Here we look for a thickness of a film with (001) faces that brings the minimum direct gap of NaBr (rock salt) to 4.395 eV. The tolerance is 0.006 eV. The runs use PBE+D3 in GPAW 26.7.0. The structures used here come from an earlier relaxation with PBEsol. Pick from 5.9, 8.9, 11.8 and 14.8 Å. Those are the only settings we can run.

The first try is at 14.8 Å, and it gives 4.276 eV. Since the first setting was at the end of the list and gave a value that is too low, the remaining settings all lie on one side. We take 11.8 Å. The result is 4.298 eV.

Right direction, not far enough. We continue to 5.9 Å and get 4.395 eV. That is within the tolerance, so the search stops here.